Finding the right biaxial strain in the (001) plane for a target density of WMoO6 (P4cc)

At what biaxial strain in the (001) plane is the density of WMoO6 (P4cc) equal to 5.875 g/cm³, within 0.009 g/cm³? We settle this with r2SCAN calculations in VASP. In this set of calculations, runs are possible at -2.25, -1.5, -0.75 and 0 % and nowhere in between.

We start at 0 % and get 5.750 g/cm³. So far the result is too low. We know that stretching a crystal usually lowers its density. That points us to −1.5 %, and this run gives 5.877 g/cm³. This lands close enough to 5.875 g/cm³, and we stop.